For Zn3CdTe3S (Pm), the task is to tune the biaxial strain in the (001) plane until the mean nearest-neighbour distance is 2.5756 Å, within 0.0010 Å. Each setting is calculated with PET-OMat-S in UPET. We can run the calculation at -1, 0, +1 and +2 %, but not at settings between these values.

The search begins at 0 %, with a result of 2.5653 Å. Our current value was too low. Physics helps here: stretching a crystal usually moves its atoms apart. That fixes the side of the next setting, +1 %, and the run there gave 2.5727 Å. Since the last step did not go far enough, the next setting is +2 %, further in the same direction, with a result of 2.5794 Å. The search ends without a match. The target, 2.5756 Å, falls between the results for the neighbouring settings +1 % and +2 %, and both lie outside the tolerance. We report +1 %, with 2.5727 Å, as the closest. A linear interpolation suggests the target would be reached at about +1.4 %.